# Biaxial strain in the (001) plane and the volume per atom of Al4AsP3 (I-42m)

The target was a volume per atom of 21.356 Å³, within 0.020 Å³, for Al4AsP3 (I-42m), to be reached by choosing the biaxial strain in the (001) plane. The calculations were done with MACE-MPA-0 in MACE. The settings open to the runs were limited to -1, -0.5, 0, +0.5 and +1 %.

The starting point was 0 %, where the value came out as 21.285 Å³. At this point the result was too low. It is known that stretching a crystal usually gives it more volume, so the search moved to +0.5 %. This gave 21.368 Å³.

That value was close enough to 21.356 Å³, and the search stopped there, having taken two runs. Between the runs, interpolation gave about +0.428 % as the setting for exactly 21.356 Å³.